The aim is to find the pressure at which Na3SbS4 (I-43m) has an effective hole mass of 0.975 mₑ, to within 0.005 mₑ. Runs are made with PBE in GPAW. Before these calculations, the structures had been relaxed with r2SCAN. Possible runs are restricted to the settings 0, 0.5, 1 and 2 GPa.

A first calculation at 0 GPa gives 1.004 mₑ. Next run: 0.5 GPa, which gives 0.974 mₑ. It was chosen because the first run used a setting at one end of the range and gave too high a value, so all remaining candidates lie on one side. Since this lies within the tolerance, the setting is accepted and the search ends.